**Crystals of space group P6/mmm that contain gallium: identification of a crystal with a specified density**

A crystal with a density of 10.1 g/cm³ (tolerance 0.2 g/cm³) is sought among 9 crystals of space group P6/mmm that contain gallium. Each candidate is calculated in turn, using r2SCAN in GPAW 26.7.0.

Candidates and their mean atomic masses, known in advance:

| candidate | mean atomic mass (u) |
|---|---|
| NbGa2 | 77 |
| LaGa2Pt3 | 144 |
| BaGaAu4 | 166 |
| GaSb | 96 |
| SrGa2 | 76 |
| ScGa2 | 61 |
| LaGa2 | 93 |
| YGa2 | 76 |
| BaGa5 | 81 |

In earlier results for crystals of space group P6/mmm that contain gallium, the density is mostly higher where the mean atomic mass is higher. This was taken as a guide for the search among crystals of space group P6/mmm that contain gallium. For YGa2, taken first, the density is found to be 6.0 g/cm³. Too low. Next is GaSb, whose mean atomic mass is higher (96 u). Result: 6.6 g/cm³. The value falls short of the target. A higher mean atomic mass is chosen, that of LaGa2Pt3 (144 u), giving 13.0 g/cm³. Closest result so far: 13.0 g/cm³, for LaGa2Pt3. By the guiding rule and the computed values, the wanted mean atomic mass should fall between 96 u and 144 u. No untried candidate is found there, so the search toward 10.1 g/cm³ is closed after three runs.